At which biaxial strain in the (010) plane does Si9GeC2 (Cm) reach a volume per atom of 16.88 Å³, within 0.07 Å³? PET-OMAD-S calculations in UPET 0.3.1 answer this. The available settings are -3, -1.5, 0, +1.5 and +3 %, and no others.

The first run, at +1.5 %, gives 16.75 Å³. The current value is too low. As stretching a crystal usually gives it more volume, +3 % is the setting to try next. It gives 17.11 Å³. Result: no setting found. 16.88 Å³ falls between the values for +1.5 % and +3 %. Closest: +1.5 % (16.75 Å³). Straight-line estimate: about +2.0 %.